### Finding the pressure at which GaInAsP (Pmm2) reaches a chosen lattice parameter c

Using VASP 6.6.1 with HSE06, several runs were made to find the pressure at which GaInAsP (Pmm2) has a lattice parameter c of 5.804 Å, allowing a difference of 0.002 Å. No settings other than 0, 0.5, 1 and 2 GPa can be used in the calculations.

At 0 GPa, the first calculation gives 5.816 Å. Because pressure usually shortens the lattice parameters, and the value at this point is too high, it makes sense to move to 1 GPa. This run gave 5.790 Å. Following a straight line through the last two points, the target should be reached at about 0.46 GPa. At 0.5 GPa, the closest setting available, the result is 5.805 Å. With this value inside the tolerance, the search is finished.